**Finding a crystal with a given density among crystals of three elements**

The search covers 11 crystals of three elements, with the goal of a density of 13.9 g/cm³ within 0.3 g/cm³. One candidate at a time is calculated with SevenNet-l3i5, run in SevenNet. The following table lists the candidates together with their known mean atomic mass.

| candidate | mean atomic mass (u) |
|---|---|
| MgNi2O4 (Fddd) | 29.4 |
| Pb2OF2 (Cmmm) | 93.7 |
| PtSiPb (half-Heusler) | 143.5 |
| CaAl2Ga2 (C2/m) | 46.7 |
| TiMoP2 (Imm2) | 51.4 |
| NiPtSi (P6_3/mmc) | 94.0 |
| Cd5SeS4 (R3m) | 76.9 |
| HfWC2 (R-3m) | 96.6 |
| NaFeO2 (R-3m) | 27.7 |
| MnCoNi6 (P4/mmm) | 58.3 |
| Hf3TiS8 (I-42m) | 70.0 |

Earlier results for crystals of three elements show that those with a higher mean atomic mass mostly have a higher density. This trend guides the choice of the next candidate.

1. The first calculation, for MnCoNi6, yields a density of 8.7 g/cm³.
2. As the result falls short of the target, we turn to a crystal with a higher mean atomic mass, namely HfWC2 (96.6 u), which yields 14.1 g/cm³.

Its result matches the target of 13.9 g/cm³ within the tolerance, so the search stops after two runs with this crystal.